Finding a crystal with a given minimum direct gap among crystals that contain oxygen

Take 15 crystals that contain oxygen. We look for a minimum direct gap of 2.92 eV, with a tolerance of 0.10 eV. We calculate one crystal after another with LDA in VASP 6.6.1. The atoms were not relaxed in these runs. That step had been done before, with r2SCAN+D3(BJ). We do know the mean atomic mass of every candidate. The table lists it:

```
candidate,structure,mean atomic mass (u)
ZnSnO2,P4mm,54
TeH5C9ClO,P-1,17
MgMn2O8,P-3m1,24
SbPO4,P2_1/m,36
H3C8NOF2,P2_1/c,11
H5SeC9ClO,P-1,14
H3Se2C4NO,P-1,22
H5C9SClO,P-1,12
FeC5O5,C2/c,18
H6C14SN2OF2,P-1,11
HfTiO6,Pm,40
H15C14SO,P-1,7
HgH3CSO3,C2/c,33
BiIO,Pnma,117
Bi2SeO5,Aem2,72
```

For crystals that contain oxygen, a higher mean atomic mass mostly goes with a larger minimum direct gap. That is what earlier results show. So it guides which candidate we pick. The first candidate is TeH5C9ClO. Its minimum direct gap comes out at 0.89 eV. That is too low. So we want a crystal whose mean atomic mass is higher. We take Bi2SeO5, with a mean atomic mass of 72 u. It gives 2.91 eV. This meets 2.92 eV within the tolerance. So the search has found its crystal.